## Finding the thickness of a film with (110) faces that sets the ionisation energy of GaAs (zinc blende)

At which thickness of a film with (110) faces does the ionisation energy of GaAs (zinc blende) reach 5.214 eV, within 0.005 eV? r2SCAN calculations in GPAW 26.7.0 are used to find out. The structures had been relaxed with PBE before these calculations. Runs are available only at 6.1, 10.2, 14.2 and 18.3 Å.

A first calculation at 6.1 Å yields 5.285 eV. The starting run, at the edge of the range, returned a value above the target. This leaves settings on a single side. The run with 14.2 Å follows and yields 5.191 eV.

The results at 6.1 Å and 14.2 Å lie on either side of the target. The run at 10.2 Å in between gives 5.213 eV. This is within the tolerance, and the search ends.